At what strain along the line at right angles to a shortest lattice vector under uniaxial stress does the band gap of InS (single layer) come to 2.184 eV within 0.010 eV? I determined this with r2SCAN calculations in VASP. The geometries come from an earlier relaxation with PBE. The available runs cover -1.5, -0.75, 0, +0.75 and +1.5 % and nothing in between.

At 0 % the result is 2.093 eV. Since the result is too low and one point gives no direction, I add a run at +0.75 %. It gives 2.040 eV. The linear estimate from the last two points is -1.29 %. I take -1.5 % as the nearest available setting. It gives 2.178 eV. That is close enough, so no further runs were needed.